A numerical search through films with (10-10) faces that contain sulfur for a wanted minimum direct gap

Which of 8 films with (10-10) faces that contain sulfur has a minimum direct gap of 0.853 eV, within 0.030 eV? I calculate the minimum direct gap candidate by candidate with PBEsol in GPAW 26.7.0.

Known values of the mean nearest-neighbour distance, from earlier calculations, for each candidate:

```
candidate         crystal structure    film  mean nearest-neighbour distance (Å)
Al6SeC3S2(10-10)               P31m  15.5 Å                               2.0260
CdPb2SeS2(10-10)              P-3m1   3.6 Å                               2.5900
CdS(10-10)                NiAs type   6.6 Å                               2.6472
HgS(10-10)                   P3_221  11.9 Å                               2.3600
Pb6SeS5(10-10)                P-3m1  10.9 Å                               2.7520
LiGaS2(10-10)                 P-3m1   9.2 Å                               2.4485
Pb3SeS2(10-10)                P-3m1  14.6 Å                               2.8006
NaS(10-10)                    P-62m  17.5 Å                               2.4706
```

I guide the choice by a trend seen in earlier results for films with (10-10) faces that contain sulfur: those with a larger mean nearest-neighbour distance mostly have a smaller minimum direct gap.

Run 1: LiGaS2(10-10), with a minimum direct gap of 1.642 eV. The last value is too high. I continue with Pb3SeS2(10-10), whose mean nearest-neighbour distance of 2.8006 Å is larger, and get 0.651 eV. A straight line through the last two results puts the target at a mean nearest-neighbour distance of about 2.7288 Å. Among the remaining candidates, Pb6SeS5(10-10) comes nearest (2.7520 Å). It gives 0.710 eV. Drawing a straight line through the last two results gives a mean nearest-neighbour distance of about 2.6342 Å for the target. Of those left, CdS(10-10) is closest, at 2.6472 Å. The result is 0.866 eV. With this crystal the target is met, and I end the search after four runs.